Which of these 10 crystals of space group C2/m has a Debye temperature of 171.94 K, within 10.00 K? I answered this with SevenNet-0 calculations in SevenNet, one candidate after another.

I list the volume per atom of each candidate here, as known from earlier calculations.

```
candidate  volume per atom (Å³)
HfTi6N7                     9.9
Ca2LaRuO6                  14.2
Al8Co3                     13.4
Bi4PIO4                    19.8
CdPb5Se6                   29.0
HfTi2WO8                   11.7
Zn6Te5Se                   23.2
Ca2ZrRuO6                  12.7
In4SiO8                    13.7
Fe2Sb2O7                   14.6
```

Among crystals of space group C2/m, a larger volume per atom has mostly gone with a lower Debye temperature in earlier results, so I let that guide which candidate to try.

For Ca2ZrRuO6, the first candidate, I get 502.64 K. To bring the value down I go to a larger volume per atom: Zn6Te5Se at 23.2 Å³ gives 192.16 K. The result is too high. Next is CdPb5Se6, whose volume per atom is larger at 29.0 Å³, and it gives 170.63 K. The result is close enough to 171.94 K, which makes this the crystal I was after.